For AlGa2As3 (P3m1), the biaxial strain in the (0001) plane is sought at which the minimum direct gap comes to 2.411 eV (within 0.010 eV). The runs use PBE0@PBE in GPAW 26.7.0. The geometries come from a prior relaxation with PBEsol. The accessible settings are limited to -2.25, -1.5, -0.75 and 0 %.

The search starts at 0 %, which gives 2.170 eV. Since the first run sat at one end of the range and came out too low, only the settings on the opposite side are left. −0.75 % is next and gives 2.286 eV. By a straight line through the last two points, the target lies at about −1.56 %. −1.5 % is nearest and gives 2.356 eV. A linear estimate from the last two runs gives about −2.09 %. The next run uses the nearest setting, −2.25 %, and gives 2.406 eV. That is within the tolerance. The search stops here, after four runs.